## Which of the crystals with the wurtzite structure that contain nitrogen has the wanted Debye temperature

Which of 8 crystals with the wurtzite structure that contain nitrogen has a Debye temperature of 601 K, within 30 K? The Debye temperature is calculated with PBEsol in the unnamed plane-wave code, one candidate at a time.

Earlier calculations give the mean nearest-neighbour distance of each candidate, as listed in the table below.

```
candidate	mean nearest-neighbour distance (Å)
LaN	2.421
AcN	2.517
GaN	1.946
BN	1.559
InN	2.156
WN	1.986
PaN	2.186
AlN	1.892
```

For crystals with the wurtzite structure that contain nitrogen, earlier results show that mean nearest-neighbour distance and Debye temperature mostly move in opposite directions: a larger mean nearest-neighbour distance usually means a lower Debye temperature. The choice follows from this.

The first candidate is PaN, with a Debye temperature of 249 K.

Too low. A smaller mean nearest-neighbour distance should help, so the next candidate is WN, with a mean nearest-neighbour distance of 1.986 Å. It gives 342 K.

The value falls short of the target, which points to a crystal with a smaller mean nearest-neighbour distance. AlN has 1.892 Å, and its calculation gives 914 K.

A straight line through the last two results puts the target at a mean nearest-neighbour distance of about 1.943 Å. Among the remaining candidates, GaN comes nearest, with 1.946 Å, and gives 616 K.

Since this result lies within the tolerance, this crystal is the one sought.